I want the biaxial strain in the (0001) plane at which Ga2SbAs (P3m1) has a volume per atom of 27.10 Å³, to within 0.06 Å³. To find it, I run PET-MAD-S 1.6 calculations in UPET. Only the following settings can be computed: 0, +1, +2 and +3 %.

My first calculation is at +2 %, and the result is 26.65 Å³. So far the value is too low. From physics, stretching a crystal usually gives it more volume. I therefore continue with +3 %, and the result is 27.07 Å³. With this I have met the target of 27.10 Å³ after two runs.